# Share of Ba replaced by Sr needed for a given Poisson's ratio in BaS (rock salt)

The Poisson's ratio of BaS (rock salt) is to be brought to 0.243, within 0.002, by varying the share of Ba replaced by Sr. Each run is a PBEsol calculation in Quantum ESPRESSO 7.5. Only the settings 0, 25, 75 and 100 % are available for runs.

Starting at 0 %, the result is 0.264.
An extreme setting was tried first, and its value is too high. The search therefore moves to the remaining side, starting with 25 %, which yields 0.259.
The last step went the right way but not far enough. The next run, at 100 %, gives 0.233.
A straight line through the last two runs reaches the target at about 71 %. The nearest available setting is 75 %, which gives 0.244.
This matches the target of 0.243 within the tolerance, so the search ends after four runs.